# Screening of crystals of two elements for minimum direct gap

Calculations with PW91 in Elk, made for one candidate at a time, are used to identify which of 12 crystals of two elements has a minimum direct gap of 1.08 eV, within 0.20 eV. The calculations start from structures previously relaxed with PBE.

Each candidate's mean atomic mass, known beforehand, is given in the following table.

```json
[
  {"candidate": "GaN", "structure": "wurtzite", "mean atomic mass (u)": 41.87},
  {"candidate": "TiO2", "structure": "rutile", "mean atomic mass (u)": 26.62},
  {"candidate": "CdTe", "structure": "zinc blende", "mean atomic mass (u)": 120.00},
  {"candidate": "ZnTe", "structure": "P6_3mc", "mean atomic mass (u)": 96.49},
  {"candidate": "WO3", "structure": "ReO3 type", "mean atomic mass (u)": 57.96},
  {"candidate": "ZnS", "structure": "P6_3mc", "mean atomic mass (u)": 48.72},
  {"candidate": "BN", "structure": "wurtzite", "mean atomic mass (u)": 12.41},
  {"candidate": "ZnS", "structure": "wurtzite", "mean atomic mass (u)": 48.72},
  {"candidate": "GaN", "structure": "rock salt", "mean atomic mass (u)": 41.87},
  {"candidate": "AlN", "structure": "rock salt", "mean atomic mass (u)": 20.49},
  {"candidate": "ScN", "structure": "P6_3/mmc", "mean atomic mass (u)": 29.48},
  {"candidate": "AlN", "structure": "wurtzite", "mean atomic mass (u)": 20.49}
]
```

Guided by earlier results for crystals of two elements, in which a higher mean atomic mass mostly came with a smaller minimum direct gap, the search picks its candidates accordingly.

1. First in line is TiO2. Its calculated minimum direct gap is 1.83 eV.
2. Too high a result leads to GaN (wurtzite), a candidate with a higher mean atomic mass (41.87 u). The calculation gives 1.72 eV.
3. Because the last result is too high, ZnS (P6_3mc) is chosen next for its higher mean atomic mass, 48.72 u. It yields 2.01 eV.
4. For ZnS (P6_3mc), the result departs from the target instead of approaching it, so the mean atomic mass alone does not decide the outcome. The search goes on. A higher mean atomic mass is needed after this high result, and WO3, at 57.96 u, is calculated next, giving 1.66 eV.
5. Since the result exceeds the target, the next candidate is ZnTe, with a higher mean atomic mass of 96.49 u. Its result is 1.04 eV.

The result matches the target of 1.08 eV within the tolerance, so this is the crystal that was looked for.